## Screening point defects in crystals that contain scandium for a chosen value of maximum gap near the Fermi level

The question is which of 10 point defects in crystals that contain scandium reaches a maximum gap near the Fermi level of 0.632 eV within 0.070 eV. Each candidate gets its own PBE calculation in CP2K. The distance to the site's neighbours of each candidate is known from earlier calculations:

| candidate | crystal structure | defect | mean distance to neighbours (Å) |
|---|---|---|---|
| Sc5AlN6 | P2/m | 20% Mg | 2.29 |
| Sc2Al3GaN6 | Amm2 | 16.7% C | 2.16 |
| KScO2 | R-3m | 25% Hf | 2.13 |
| ScAlGa2N4 | P-42m | Si-doped, cell of 32 atoms | 1.80 |
| ScZnInO4 | R3m | Al-doped, cell of 28 atoms | 2.04 |
| ScInN2 | P2/m | S-doped, cell of 24 atoms | 2.50 |
| Y2ScInN4 | R3m | 25% O | 2.40 |
| ScAlCu2O4 | P2/m | 12.5% Cd | 2.16 |
| Sc3InN4 | Pmmm | Al-doped, cell of 32 atoms | 2.18 |
| ScAlN2 | P4/mmm | Ga-doped, +2% biaxial strain in the (001) plane, cell of 32 atoms | 2.15 |

Among point defects in crystals that contain scandium, a larger distance to the site's neighbours has mostly gone with a smaller maximum gap near the Fermi level in earlier results, so I let that guide which candidate to try.

My first calculation is for ScAlCu2O4 with 12.5% Cd. The result is 1.142 eV.

The result is too high. Next is Sc5AlN6 with 20% Mg, whose distance to the site's neighbours is larger at 2.29 Å, and it gives 0.631 eV.

This is the crystal I was looking for.